The aim is to find, among 8 films with (110) faces, one with a surface energy of 0.301 J/m² within 0.050 J/m². Candidates are calculated one by one using PET-OMat-S+D3(BJ) in UPET. Values of mean nearest-neighbour distance from earlier calculations are available for all candidates:

| candidate | crystal structure | film | mean nearest-neighbour distance (Å) |
|---|---|---|---|
| HfSiO4(110) | I4_1/amd | 7.0 Å | 1.7264 |
| YSc3InN5(110) | I4mm | 6.9 Å | 2.2210 |
| MgSiN2(110) | I-42d | 6.5 Å | 1.7816 |
| CdSiBi2(110) | I-42d | 9.2 Å | 2.7348 |
| CdTe(110) | zinc blende | 4.7 Å | 2.7747 |
| CuCl(110) | zinc blende | 7.5 Å | 2.2242 |
| In2GeTe(110) | I-42d | 9.0 Å | 2.7101 |
| GaP(110) | zinc blende | 7.7 Å | 2.3411 |

Among films with (110) faces, a larger mean nearest-neighbour distance has mostly gone with a lower surface energy in earlier results. The search uses this to decide which candidate to try.

First, MgSiN2(110) is calculated, giving 2.510 J/m².

Since the value is too high, CdTe(110) is tried next because of its larger mean nearest-neighbour distance of 2.7747 Å. Its result is 0.318 J/m².

This crystal meets the target of 0.301 J/m², which concludes the search after two runs.